Target work function in sheets that contain zirconium: candidate search

Which of 10 sheets that contain zirconium has a work function of 4.78 eV, within 0.04 eV? The work function is calculated with PBE in VASP 6.6.1 for one candidate at a time.

For each candidate, the mean nearest-neighbour distance is already available from earlier calculations. Values are listed below.

```
candidate,mean nearest-neighbour distance (Å)
ZrTiMoS6,2.46
Zr2TeSeS2,2.65
ZrHfTaSe6,2.64
Zr2HfMoTe8,2.84
Zr2Ti2Te3Se5,2.63
ZrWSe4,2.59
ZrMoS4,2.46
ZrTiVS6,2.42
ZrHfVSe6,2.59
ZrTaMoS6,2.48
```

Among sheets that contain zirconium, a larger mean nearest-neighbour distance mostly goes with a smaller work function, according to earlier results. The search uses this. Starting with ZrTaMoS6, the calculation gives 5.49 eV. Above target. Zr2TeSeS2, whose mean nearest-neighbour distance is larger at 2.65 Å, gives 4.97 eV. A candidate with a larger mean nearest-neighbour distance should bring the value down. The next one is Zr2HfMoTe8, whose mean nearest-neighbour distance is 2.84 Å, and it gives 4.77 eV. This crystal satisfies the search for 4.78 eV. Total: three runs.